### Which biaxial strain in the (0001) plane gives In2SeS (P-6m2) the effective hole mass we want?

The task is to find the biaxial strain in the (0001) plane at which In2SeS (P-6m2) has an effective hole mass of 0.252 mₑ, within 0.005 mₑ, using r2SCAN+D3(BJ) calculations in VASP 6.6.1. The calculations can only be run at a fixed set of settings: -1, 0, +1 and +2 %.

A first calculation is made at 0 %. It returns 0.285 mₑ.
With the value too high and no direction yet known, the next calculation goes to -1 %. It returns 0.316 mₑ.
A straight line through the last two runs reaches the target at about +1.1 %. The nearest available setting is +1 %, which gives 0.251 mₑ.
That is within the tolerance, so the search ends after three runs.